### Control of the volume per atom of ZnTe (zinc blende) by strain along [110] under uniaxial stress

Calculations with CHGNet 0.3.0+D3(BJ) in the chgnet package were used to find the strain along [110] under uniaxial stress at which ZnTe (zinc blende) has a volume per atom of 28.25 Å³, within 0.01 Å³. Calculations are available only at -2.4, -1.2, 0, +1.2 and +2.4 %.

At +1.2 %, the first calculation gave 28.32 Å³. So far the result is too high. It is known that stretching a crystal usually gives it more volume. The search therefore moves to 0 %. There the value is 28.26 Å³. The target of 28.25 Å³ was met at 0 %, with 28.26 Å³, after two runs.